At what strain along [11-20] under uniaxial stress does the volume per atom of Pb5Se3S2 (R-3m) reach 28.94 Å³, within 0.01 Å³? Calculations with PBE in VASP answer this. The choice of setting is limited to 0, +0.5, +1 and +1.5 %.

We start at 0 % and get 28.83 Å³. So far the result is too low. We know that stretching a crystal usually gives it more volume. That points to +1 %, which gives 28.94 Å³. This meets the target, 28.94 Å³, within the tolerance. The search took two runs.